Finding the biaxial strain in the (10-10) plane that gives Li7NbO6 (R3) a target mean nearest-neighbour distance

For Li7NbO6 (R3) we ask which biaxial strain in the (10-10) plane gives a mean nearest-neighbour distance of 1.9228 Å within 0.0006 Å. The answer comes from a series of PET-OMAD-S calculations carried out in UPET. The available settings are 0, +1, +2 and +3 %, and no others can be used for a run.

We start at +3 % and obtain 1.9303 Å. The value so far is too high. Since stretching a crystal usually moves its atoms apart, the next run uses +2 %, which gives 1.9264 Å.

A linear estimate from the last two runs puts the target near +1.1 %. We run at +1 %, the closest available setting, and get 1.9227 Å. This matches the target of 1.9228 Å within the tolerance, so the search stops after three runs.